**Hf2Ti3N5 (R-3m): adjusting strain along [0001] under uniaxial stress to reach a given mean nearest-neighbour distance**

We looked for the strain along [0001] under uniaxial stress that brings the mean nearest-neighbour distance of Hf2Ti3N5 (R-3m) to 2.159 Å (tolerance 0.001 Å), calculating with PBEsol in VASP. Calculations can only be run at the following settings: -1, 0, +1 and +2 %.

Starting at 0 %, we obtain 2.153 Å.

The current value is too low. As stretching a crystal usually moves its atoms apart, +2 % is the sensible next step, and it gives 2.159 Å. Close enough to 2.159 Å, so the search is complete.